Tuning the mean nearest-neighbour distance of CoNiSiGe (P4mm) by varying the biaxial strain in the (100) plane

The question is at which biaxial strain in the (100) plane the mean nearest-neighbour distance of CoNiSiGe (P4mm) reaches 2.3233 Å, within 0.0040 Å. I answered it with PBEsol calculations in GPAW. Runs are restricted to the following settings: -3, -1.5, 0, +1.5 and +3 %.

The first run, at 0 %, gives 2.3534 Å. So far the value is too high. The next setting follows from the fact that stretching a crystal usually moves its atoms apart, which points to -3 %. Its result is 2.2922 Å. A linear estimate from the last two points puts the target near -1.5 %. The closest setting that can be run is -1.5 %, and it gives 2.3233 Å. That result is within the tolerance of the target, which ends the search.

Below is each run in turn, in the same order as in the text above.

```
strain (%),mean nearest-neighbour distance (Å)
0,2.3534
-3,2.2922
-1.5,2.3233
```